### Target maximum zone-centre phonon frequency without LO shift in crystals that contain lead

Among 9 crystals that contain lead, one with a maximum zone-centre phonon frequency without LO shift of 316.54 cm⁻¹, within 20.00 cm⁻¹, is sought. The maximum zone-centre phonon frequency without LO shift is obtained with MACE-MPA-0 in MACE, one candidate per run. Earlier calculations provide the bulk modulus of all candidates. They are collected in the table below.

\begin{tabular}{lrr}
\hline
candidate & structure & bulk modulus (GPa) \\
\hline
Si4Ge2PbC3 & P3m1 & 73.77 \\
MnCu2PbS4 & I-42m & 55.73 \\
SnPb4Se2S3 & I4/mmm & 46.82 \\
Zr2SiPb & Pmn2\_1 & 83.38 \\
LiPb2BiO6 & R3 & 74.99 \\
Ge3Pb & P-6m2 & 47.48 \\
SrZr2PbO6 & Fm-3m & 158.93 \\
LiAu2Sn2Pb & R3m & 47.70 \\
YPbPO & P4/mmm & 95.86 \\
\hline
\end{tabular}

For crystals that contain lead, earlier results link a higher bulk modulus with a higher maximum zone-centre phonon frequency without LO shift in most cases. Candidates are picked on that basis.

1. Si4Ge2PbC3 is calculated first and gives 795.94 cm⁻¹.
2. Above target. Next is SnPb4Se2S3, chosen for its lower bulk modulus (46.82 GPa), with the result 244.60 cm⁻¹.
3. Fitting a straight line to the last two points gives a target bulk modulus near 50.34 GPa. LiAu2Sn2Pb, with 47.70 GPa, is the nearest candidate left and gives 228.97 cm⁻¹.
4. The result for LiAu2Sn2Pb moved away from the target, against the rule of thumb, so bulk modulus alone does not decide the outcome. The search continues. Since the value is below the target, a crystal with a higher bulk modulus is chosen next. This is MnCu2PbS4 (55.73 GPa), which gives 311.11 cm⁻¹.

This is within the tolerance. The search ends after four runs with this crystal.